A target ionisation energy among films with (100) faces

Target: an ionisation energy of 7.612 eV, within 0.100 eV, among 10 films with (100) faces. Each candidate is calculated with PBEsol in VASP, one after the other. The following table lists the mean nearest-neighbour distance for each candidate, taken from earlier calculations.

```
candidate        crystal structure                    film  mean nearest-neighbour distance (Å)
GaAlN2(100)                 Pmn2_1                   9.4 Å                               1.8606
WO3(100)                    P4/ncc                  10.5 Å                               1.7967
TiO2(100)                        –  14 Å, O at the surface                               1.8700
In3Sb2As(100)                I-4m2                   4.5 Å                               2.6977
Bi2Se2O(100)                P4/nmm                   8.1 Å                               2.4693
PbO2(100)                   rutile                  12.5 Å                               2.1552
NbPO5(100)                  P4/nmm                   6.5 Å                               1.6148
In5SbAs4(100)                I-4m2                   4.4 Å                               2.6116
Tl2FeGeTe4(100)              I-42m                  12.3 Å                               2.7890
Ag2S(100)                     Cmcm                   4.7 Å                               2.3549
```

Earlier results for films with (100) faces show that those with a larger mean nearest-neighbour distance mostly have a lower ionisation energy. The search uses this to choose the next candidate.

First calculated is Bi2Se2O(100). Its ionisation energy comes out as 5.257 eV.

With the value too low, WO3(100) follows, with a smaller mean nearest-neighbour distance of 1.7967 Å. It yields 8.609 eV.

Drawing a straight line through the last two results places the target near a mean nearest-neighbour distance of 1.9968 Å. Next is TiO2(100) (1.8700 Å), which gives 7.599 eV.

At 7.599 eV, TiO2(100) meets the target of 7.612 eV. In total, three runs were needed.